**Searching crystals of space group Pm for a given maximum atomic spin moment**

The question addressed here is which of 10 crystals of space group Pm reaches a maximum atomic spin moment of 2.930 μB, allowing a deviation of 0.090 μB. Candidates were calculated singly with PBEsol in GPAW. The following table lists the density of states near the Fermi level of each candidate, taken from earlier calculations.

| candidate | DOS within 0.2 eV of the Fermi level (states/eV per atom) |
|---|---|
| Ti3VO6 | 0.5 |
| HfVN2F2 | 0.4 |
| HfTiCr2N2 | 0.7 |
| Fe3Pt5 | 0.9 |
| VNi2PtSi4 | 0.5 |
| VPd3Pt2Si3 | 0.5 |
| MnFe3NiPt | 1.3 |
| Fe3CoNiPt | 0.8 |
| VNi2Pd3SiGe2 | 0.7 |
| Co2NiRuGe4 | 0.5 |

Among crystals of space group Pm, a higher density of states near the Fermi level has in earlier results mostly gone together with a larger maximum atomic spin moment, and the search makes use of this.

Starting with HfVN2F2, the result is 1.000 μB. To raise the result, a candidate with a higher density of states near the Fermi level is needed. Fe3Pt5, at 0.9 states/eV per atom, gives 2.932 μB. Since the value is within the tolerance, this crystal is identified as the one sought, and no further candidates need to be examined.